**A search of crystals that contain manganese for a chosen degree of spin polarisation near the Fermi level**

The question is which of 9 crystals that contain manganese has a degree of spin polarisation near the Fermi level of 49.28 %, within 1.00 %. The degree of spin polarisation near the Fermi level is calculated with PW91 in SIESTA 5.4.2, one candidate at a time.

The following table gives, for each candidate, the mean nearest-neighbour distance obtained in earlier calculations.

| candidate | structure | mean nearest-neighbour distance (Å) |
|---|---|---|
| MnCoCu5Pd | Pmm2 | 2.5695 |
| MnFe2 | Fmmm | 2.4398 |
| MnPd3 | Cu3Au type | 2.7767 |
| MnZn | CsCl type | 2.5875 |
| Mn3Si | Cu3Au type | 2.5432 |
| Mn2PI | P-6m2 | 2.6495 |
| CaMnBi2 | P4/nmm | 3.0882 |
| MnInO3 | P6_3/mmc | 2.0038 |
| MnNiPdPt | Pmmm | 2.6847 |

Among crystals that contain manganese, a larger mean nearest-neighbour distance has generally gone together with a lower degree of spin polarisation near the Fermi level in earlier results, which helps to decide which candidate to try. First to be calculated is MnZn, which comes out at 0.90 %. That is too low, so a crystal with a smaller mean nearest-neighbour distance is chosen next: MnInO3, whose mean nearest-neighbour distance is 2.0038 Å. It gives 84.87 %. The value is too high, which points to a larger mean nearest-neighbour distance. The next choice, MnFe2 at 2.4398 Å, yields 51.61 %. Following a straight line through the last two results, the target should lie at a mean nearest-neighbour distance of about 2.4703 Å. The nearest candidate still available is Mn3Si, with 2.5432 Å, and it gives 49.05 %. This meets the target of 49.28 % within the tolerance, so this crystal is the match, after four runs.